## Searching films with (110) faces that contain sulfur for a chosen ionisation energy

So here's the problem: of 10 films with (110) faces that contain sulfur, which one has an ionisation energy of 6.888 eV, to within 0.090 eV? We'll compute the ionisation energy one candidate at a time, with LDA in GPAW 26.7.0. So before starting, here is the band gap of each candidate, as found in earlier calculations.

```
candidate    crystal structure                    film  band gap (eV)
SnS2(110)                I-42d                   7.6 Å           1.23
Na2S(110)         antifluorite                  15.8 Å           2.22
Si4SO7(110)                  –  12 Å, S at the surface           2.97
ZrSnS4(110)               Imma                   7.6 Å           0.85
Cd2SeS(110)             P4/mmm                   5.5 Å           0.53
Ga2S3(110)                Imm2                  13.7 Å           2.14
BaS(110)             rock salt                   8.9 Å           1.94
AgGaS2(110)              I-42d                   7.9 Å           1.66
SiS2(110)                I-42d                  13.3 Å           2.24
Pb2SeS(110)             P4/mmm                   8.9 Å           0.52
```

We can lean on what is known for films with (110) faces that contain sulfur. There, those with a larger band gap have mostly shown a higher ionisation energy, and this guides the choice.

We start with Si4SO7(110), and its ionisation energy comes out at 7.223 eV. Since that's too high, we look for a smaller band gap. For SiS2(110) the band gap is 2.24 eV, and the result is 6.831 eV. This result falls within the tolerance, which makes this crystal the one being looked for.